### Finding the biaxial strain in its plane that gives Sc2TeSe2 (single layer) the wanted maximum zone-centre phonon frequency without LO shift

We looked for the biaxial strain in its plane at which the maximum zone-centre phonon frequency without LO shift of Sc2TeSe2 (single layer) comes to 239.42 cm⁻¹, give or take 1.00 cm⁻¹. All runs were done with PBE+SOC in the unnamed code. Runs exist for 0, +1.2, +2.4 and +3.6 % and for no other settings.

A first calculation at 0 % comes out at 264.30 cm⁻¹. An extreme setting was tried first. The value there is too high. Only one direction is left open. Setting +1.2 % is run next. It yields 255.91 cm⁻¹.

A straight line through the last two runs reaches the target at about +3.6 %. The nearest available setting is +3.6 %, which gives 239.43 cm⁻¹. That counts as a match for the target, and the search ends here after three runs.

All runs mentioned so far are collected below, in the order they were carried out.

```
strain (%),"max. phonon at Γ, no LO shift (cm⁻¹)"
0,264.30
1.2,255.91
3.6,239.43
```